**The share of Mo replaced by Mn at which TaMo (Cmmm) reaches a chosen lattice parameter a**

For TaMo (Cmmm), the lattice parameter a is to be brought to 3.2077 Å, within 0.0020 Å, by choosing the share of Mo replaced by Mn. Calculations with PET-MAD-S 1.6 in UPET at different settings settle the question. Calculations are available only at 0, 6.25, 12.5 and 25 %, so the answer has to be chosen from among these settings.

At 12.5 %, the first run gives a value of 3.1971 Å. This is too low, and with a single run it is not clear which way to go, so a second run is made at 6.25 %. It gives 3.2066 Å. Since this lies within the tolerance of the target value, we stop here, having made two runs in total.